We search for the pressure that brings the lattice parameter c of In3Ni2 (P-3m1) to 5.2221 Å ± 0.0200 Å, using PBE in CP2K. The accessible settings are limited to 0, 4, 8 and 16 GPa.

At 0 GPa, the first calculation yields 5.3817 Å. Because pressure usually shortens the lattice parameters, a value that is too high points to 4 GPa as the next setting. That run gives 5.3220 Å. A straight line through the two latest results crosses the target at roughly 10.7 GPa. With 8 GPa as the nearest available setting, the run gives 5.2717 Å. The direction is right, so the search continues further, to 16 GPa, and obtains 5.1888 Å. The search ends without a match. The results at 8 GPa and 16 GPa, which are neighbours among the available settings, bracket 5.2221 Å, yet both fall outside the tolerance. 16 GPa comes closest, at 5.1888 Å. Linear interpolation puts the target near 12.8 GPa.